WMoN2 (Imm2): which strain along [100] under uniaxial stress gives a volume per atom of 10.40 Å³, to within 0.01 Å³? Calculations with PBE in VASP should answer this. Only -2, -1, 0, +1 and +2 % can be run, and nothing else is available.

Starting at 0 % gives 10.29 Å³.

The result is too low, and stretching a crystal usually gives it more volume. Moved to +1 % accordingly, which gives 10.35 Å³.

The last two runs, joined by a straight line, meet the target at roughly +1.8 %. Using +2 %, the nearest available, gives 10.40 Å³.

That meets the target of 10.40 Å³ within tolerance. No further runs needed.